**Finding the biaxial strain in the (001) plane that gives Be2Cd3Se4S (I-4m2) its target volume per atom**

This memo tracks a search: for Be2Cd3Se4S (I-4m2), what biaxial strain in the (001) plane brings the volume per atom to 22.61 Å³ within 0.06 Å³? Each run uses HSE06 in VASP 6.6.1. Keep in mind that the calculations can only be done at -3, -1.5, 0, +1.5 and +3 %.

At 0 %, the first result is 22.98 Å³. So far the result is too high. We know that stretching a crystal usually gives it more volume, so that points to −1.5 % as the next setting. It gives 22.65 Å³. Good enough: it is inside the tolerance band around 22.61 Å³, so no further runs are needed.